For BaTiO3 (Amm2), we look for the biaxial strain in the (010) plane that brings the band gap to 2.289 eV, allowing a tolerance of 0.005 eV. Each run is a PBE calculation in VASP. The settings open to us are limited to -4.5, -3, -1.5 and 0 %, so only these can be considered.

At 0 %, the first calculation yields 2.343 eV. Too high at the first, end-of-range setting. That leaves settings on one side only. The next, −3 %, gives 2.279 eV. With the target between the results at −3 % and 0 %, the next setting is −1.5 %, which lies between them. There the value is 2.305 eV. The search ends without a matching setting. The settings −3 % and −1.5 % are neighbours, and the target of 2.289 eV lies between their results, but neither result falls within the tolerance. The closer of the two is −3 %, with 2.279 eV. A straight line between the two results would reach the target at about −2.4 %.